# Tuning the volume per atom of KNaPbN2 (P-4m2) by strain along [110] under uniaxial stress

Here the strain along [110] under uniaxial stress is varied until the calculated volume per atom of KNaPbN2 (P-4m2) lies within 0.02 Å³ of 21.56 Å³. All runs use PBE in Quantum ESPRESSO. Calculations are limited to a fixed set of settings, namely -0.75, 0, +0.75 and +1.5 %.

At 0 %, the starting point, the result is 21.67 Å³.

The latest result is too high. The next setting is taken from the side indicated by the fact that stretching a crystal usually gives it more volume, so the search proceeds to -0.75 %, where the value is 21.56 Å³.

Since the result falls inside the tolerance, the search is complete after two runs.